The aim was to find which of 8 crystals with the Heusler structure had a Debye temperature of 433.1 K, within 8.0 K. The Debye temperature was calculated for one candidate at a time with PBE in VASP 6.6.1. Each candidate's mean nearest-neighbour distance, known from previous calculations, is shown in the table below.

| candidate | mean nearest-neighbour distance (Å) |
|---|---|
| Al2CoRu | 2.54 |
| LiIn2Rh | 2.83 |
| LiIn2Ir | 2.83 |
| Al2CoCu | 2.53 |
| Li2LaAl | 3.02 |
| TiMnCo2 | 2.53 |
| Ru2SiGe | 2.59 |
| LiMg2Ag | 2.89 |

The choice was guided by earlier results for crystals with the Heusler structure, in which a larger mean nearest-neighbour distance mostly went with a lower Debye temperature.

1. The search began with LiIn2Ir, which gave 251.9 K.
2. Too low, so the search moved to a smaller mean nearest-neighbour distance, choosing TiMnCo2 at 2.53 Å. It gave 473.0 K.
3. Drawing a straight line through the last two results gave a mean nearest-neighbour distance of about 2.58 Å. Ru2SiGe, at 2.59 Å, was closest among those left and gave 431.6 K.

This was the crystal that was sought, and the search stopped after three runs.